The aim was to find the share of Zn replaced by Mg at which the longitudinal speed of sound of LaZn (CsCl type) reached 3.14 km/s, within 0.01 km/s. This was done with PET-MAD-S 1.6 calculations in UPET 0.3.1. The calculations were restricted to the settings 0, 25, 50, 75 and 100 %, and no other values were accessible.

The search began at 50 %, which gave 3.20 km/s. Too high a value had been obtained, and with only one run the direction was unclear. At 0 %, the second run gave 3.12 km/s. The results at 0 % and 50 % bracketed the target, and a run at 25 %, between them, gave 3.14 km/s. The result lay within the tolerance of the target, so the search for 3.14 km/s was complete after three runs.